I now ask what pressure brings the lattice parameter a of Sn (I4_1/amd) to 5.81 Å, allowing a tolerance of 0.01 Å. To find out, I carried out a series of PBEsol calculations in GPAW. The available data are limited to the settings 0, 1.5, 3 and 4.5 GPa.

At 3 GPa, the starting point, the result is 5.72 Å. The search has so far produced a value that is too low. As pressure usually shortens the lattice parameters, the setting to try next is 1.5 GPa. Its result is 5.77 Å. Drawing a straight line through the two most recent points, I expect the target at about 0.3 GPa. The nearest setting I can use is 0 GPa, giving 5.81 Å. With this result inside the tolerance, no further runs are needed. The search took three runs.